This exercise finds the strain along [110] under uniaxial stress giving TeSe (P4/mmm) a mean nearest-neighbour distance of 2.92 Å, within 0.01 Å. All runs are PBEsol calculations in the unnamed code. The choice of settings is limited to -2.25, -1.5, -0.75 and 0 %.

The first run, at 0 %, gives 2.97 Å. The value so far is too high. Since stretching a crystal usually moves its atoms apart, the next run uses -0.75 %. It gives 2.95 Å.

The direction was right, the step too short. Going further to -1.5 % gives 2.93 Å. The deviation from the target of 2.92 Å is within the tolerance, so no further runs are needed.